We have 13 crystals that contain tin and want one with a transverse speed of sound of 2.47 km/s, allowing 0.06 km/s. Calculations with PET-OMAD-S in UPET are made for one candidate at a time.

The following table gives the mean atomic mass of all candidates, known before the search begins.

\begin{tabular}{lrr}
\hline
candidate & structure & mean atomic mass (u) \\
\hline
ZnSnAs2 & Ama2 & 83 \\
HgSnTeS & Pmm2 & 120 \\
Si3Ge2SnC2 & Cmm2 & 47 \\
Si3Sn7 & Imm2 & 92 \\
SrAlSnH & P3m1 & 59 \\
Ge2SnS3 & Cm & 60 \\
SiGeSn2 & C2/m & 85 \\
SiSnC2 & P3m1 & 43 \\
In3Au2Sn & R3m & 143 \\
BeSnSb2 & I-42d & 93 \\
Si4Ge5Sn & I-4m2 & 59 \\
ZrPdSn & half-Heusler & 105 \\
Ge4SnPb & I-4m2 & 103 \\
\hline
\end{tabular}

A useful guide comes from earlier results for crystals that contain tin. Those with a higher mean atomic mass mostly have a lower transverse speed of sound, so we pick candidates with this in mind.

The first candidate is Si3Ge2SnC2, and its transverse speed of sound comes out as 3.16 km/s. Since we are above the target, we choose a crystal with a higher mean atomic mass. Ge2SnS3, at 60 u, gives 2.16 km/s. We fall short of the target, so the next candidate is SrAlSnH, with a lower mean atomic mass of 59 u. Its result is 2.52 km/s. That is close enough to the target of 2.47 km/s, so this crystal is our answer.